Among 11 crystals of two elements, the question is which has a bulk modulus of 165.50 GPa, within 6.00 GPa. To answer it, candidates are calculated in turn with PET-OMat-S in UPET.

Previous calculations provide the volume per atom of each candidate. They are listed in the table below.

| candidate | volume per atom (Å³) |
|---|---|
| Co2Ag (I4/mmm) | 13.26 |
| Ru5Mo3 (R32) | 14.76 |
| Ta2Cu (P4/mmm) | 18.05 |
| Mg2Pt (antifluorite) | 20.67 |
| Al2Pt (I4/mmm) | 15.32 |
| Ti3Au (Cu3Au type) | 16.86 |
| AgSe3 (Im-3m) | 21.47 |
| ZrO2 (I4/m) | 14.87 |
| LuRu (CsCl type) | 18.45 |
| Ru3Ge (Cu3Au type) | 14.19 |
| CrP (Pnma) | 12.19 |

Earlier data on crystals of two elements show a tendency that helps here. Those with a larger volume per atom mostly have a lower bulk modulus, and the next candidate is chosen accordingly.

For Ti3Au, the first candidate, the calculated bulk modulus is 130.49 GPa. Because this is too low, we try Al2Pt, which has a smaller volume per atom (15.32 Å³), and obtain 144.49 GPa. A linear estimate from the last two results places the target near a volume per atom of 13.01 Å³. The closest remaining candidate is Co2Ag, at 13.26 Å³. It gives 130.66 GPa. The result for Co2Ag moved away from the target, against the rule of thumb, so the volume per atom is not all that counts. The search continues. Since the result lies below the target, we turn to a crystal with a smaller volume per atom. This is CrP, at 12.19 Å³, and it gives 162.27 GPa. With this result the search is complete, and this is the crystal that was looked for.